Sought: which of 12 crystals that contain magnesium has a cohesive energy of 3.33 eV/atom, within 0.08 eV/atom. The cohesive energy is calculated with RPA@HF in VASP, one candidate at a time. The crystal structures had been relaxed with a different method, r2SCAN, before these calculations. Listed below is the mean atomic mass of each candidate, known beforehand.

```
candidate	structure	mean atomic mass (u)
MgCN2	R-3m	16
MgInAsSe	R3m	73
MgC2	C2/m	16
Ca2MgO3	P-3m1	25
Mg2SiGeN4	I-4	26
SrMg2O3	Immm	31
MgZnO2	P-4m2	30
CaMgC4	Cmmm	19
MgC2	P4_2/mnm	16
MgCdSeS	Pmm2	62
MgSe	zinc blende	52
MgSe	NiAs type	52
```

The choice was guided by earlier results for crystals that contain magnesium: where the mean atomic mass is higher, the cohesive energy is mostly lower.

First candidate: Ca2MgO3. Result: 5.02 eV/atom. The result is too high, so a crystal with a higher mean atomic mass is taken next: MgCdSeS, with 62 u. It gives 3.01 eV/atom. The value lies below the target. A lower mean atomic mass is therefore sought, and MgSe (zinc blende), at 52 u, gives 3.38 eV/atom. With this, a crystal matching the target of 3.33 eV/atom is identified. The search ends here.